Which of 12 crystals of space group Pm has a minimum direct gap of 1.911 eV, within 0.200 eV, is determined by calculating the minimum direct gap of one candidate at a time with G0W0@PBE in VASP. The crystal structures had been relaxed beforehand with PBE. Known values of the mean atomic mass are available for all candidates and are given in the following table.

```
candidate     mean atomic mass (u)
RbNaH2O2                        24
Al2Ga3InP6                      47
GaIn2BN4                        46
YGa3N4                          44
TaNbO5                          51
MgZn3O4                         36
Al3InN4                         31
Al3BN4                          18
Al3GaAs2P2                      45
AlGaIn2As2P2                    67
Ga3InN4                         48
Al3InAs4                        62
```

The selection relies on a trend seen in earlier results for crystals of space group Pm: a higher mean atomic mass mostly accompanies a smaller minimum direct gap.

The first candidate is Al2Ga3InP6, with a calculated minimum direct gap of 2.189 eV.

As the result lies above the target, TaNbO5 is chosen next for its higher mean atomic mass of 51 u. It yields 3.620 eV.

The result for TaNbO5 moved away from the target, contrary to the rule of thumb, so the mean atomic mass alone does not determine the outcome. The search continues. With the value too high, the next choice is AlGaIn2As2P2, whose mean atomic mass of 67 u is higher. The calculation gives 1.049 eV.

A straight line through the last two results places the target at a mean atomic mass of about 62 u. Of the remaining candidates, Al3InAs4 comes closest, at 62 u, and gives 1.775 eV.

The value is within the tolerance of the target, so this is the crystal that was looked for, and four runs were needed.